### Finding the biaxial strain in the (001) plane at which Sn8Pb2Te5Se5 (Cm) reaches a target volume per atom

The volume per atom of Sn8Pb2Te5Se5 (Cm) is to reach 30.737 Å³, within 0.040 Å³, by a suitable choice of biaxial strain in the (001) plane. Calculations with r2SCAN in VASP find it. The search is restricted to -2.4, -1.6, -0.8 and 0 %, since no other settings can be run.

A first run at 0 % yields 31.024 Å³. The value is too high. We know that stretching a crystal usually gives it more volume, so -0.8 % is the setting to try, and it yields 30.754 Å³. Answer: -0.8 %, which gives 30.754 Å³. Two runs were needed in all.